## Worked exercise: screening crystals that contain barium for a given minimum direct gap

Using BLYP in SIESTA 5.4.2, we calculated the minimum direct gap of one candidate at a time, looking among 10 crystals that contain barium for a value of 1.9 eV within 0.1 eV. The mean nearest-neighbour distance of each candidate was already known from earlier calculations and is listed below.

```
candidate	structure	mean nearest-neighbour distance (Å)
Ba3MgNb2O9	P-3m1	2.21
BaCaTi2O6	P4/mmm	2.14
BaCaHf2O6	P4/mmm	2.26
Ba2LaNbO6	Fm-3m	2.29
Ba2ZrTiO6	Fm-3m	2.22
Ba2ZrTiO6	P4/mmm	2.23
Ba2YNbO6	Fm-3m	2.26
BaCaZr2O6	P4/mmm	2.27
Ba2ScNbO6	Fm-3m	2.24
BaTiO3	cubic perovskite	2.21
```

Among crystals that contain barium, earlier results showed that the minimum direct gap was mostly larger where the mean nearest-neighbour distance was larger. The search followed this trend. The first candidate was Ba2ZrTiO6 (P4/mmm), whose minimum direct gap came out as 2.2 eV. Being too high, the result led to the choice of Ba3MgNb2O9, a crystal with a smaller mean nearest-neighbour distance of 2.21 Å, which yielded 2.8 eV. The result for Ba3MgNb2O9 moved away from the target, against the rule of thumb, so mean nearest-neighbour distance was not all that counted. The search went on. Since the last result was too high, a candidate with a smaller mean nearest-neighbour distance was taken. For BaCaTi2O6 (2.14 Å), 2.0 eV was obtained. The value was close enough to 1.9 eV, and the search stopped with this crystal.